Here is how I found the biaxial strain in the (001) plane at which GaCuSiO4 (Cc) has an in-plane stress of −1.89 GPa, to within 0.20 GPa. All runs were done with r2SCAN+D4 in the unnamed plane-wave code. I should add that I can only run the calculations at -1, -0.5, +0.5 and +1 % and at nothing in between.

My starting point was +1 %, and the result there was 1.87 GPa. Since the value was too high and more stretching needs more tensile stress, the sensible next step was +0.5 %. It gave 0.97 GPa. Drawing a straight line through the last two results puts the target at roughly −1.09 %. The closest setting I could use was −1 %, and there the result was −2.02 GPa. Since this lies within the tolerance, the search was complete after three runs.